At which strain along [100] under uniaxial stress does the transverse strain of In2Cu3Ag3 (Pmm2) reach -0.92 %, within 0.07 %? Calculations with PBEsol in VASP answer this. Runs are possible only at -2, -1, +1 and +2 %.

First run: +1 %, giving -0.71 %. The value so far is too high. Since a crystal that is stretched in one direction usually shrinks across it, the next run moves to +2 %, which gives -1.04 %. No setting meets the tolerance. The neighbouring settings +1 % and +2 % bracket the target of -0.92 %, but neither result lies close enough. Closest is +2 %, at -1.04 %. A straight line between the two results reaches the target at about +1.6 %.